## Matching a wanted mean nearest-neighbour distance among crystals of space group R-3m that contain arsenic

Among 12 crystals of space group R-3m that contain arsenic, one is sought whose mean nearest-neighbour distance is 2.81 Å, within 0.03 Å. Each candidate is calculated in turn, using PBE in VASP. The table lists each candidate with its mean atomic mass, which is already known.

```
candidate	mean atomic mass (u)
Mg2AsCl	39.75
AuAsO2	75.97
Ge3Sn3As8	83.81
B6As	19.97
RbCd4As3	94.98
Zn2AsBr	71.40
Ga6As	70.47
Al6As	33.83
In6As	109.12
NaSn2As2	82.05
GdYAs2	99.00
In2SbAs	106.58
```

For crystals of space group R-3m that contain arsenic, a higher mean atomic mass mostly goes with a larger mean nearest-neighbour distance. The search uses this as a guide.

1. The search begins with Zn2AsBr, which gives 2.68 Å.
2. This is too low. So the next candidate should have a higher mean atomic mass. It is Ge3Sn3As8, with a mean atomic mass of 83.81 u. It gives 2.60 Å.
3. This is further from the target than before, although the rule of thumb said otherwise. The case of Ge3Sn3As8 shows that the mean atomic mass is not all that counts. The search goes on. We need a higher value, so we move to a higher mean atomic mass. GdYAs2 has 99.00 u and gives 2.93 Å.
4. On a straight line through the last two points, the target lies at a mean atomic mass of about 93.48 u. RbCd4As3, with 94.98 u, is nearest among those left. Its result is 2.83 Å.

That matches the target. No further crystal needs to be checked.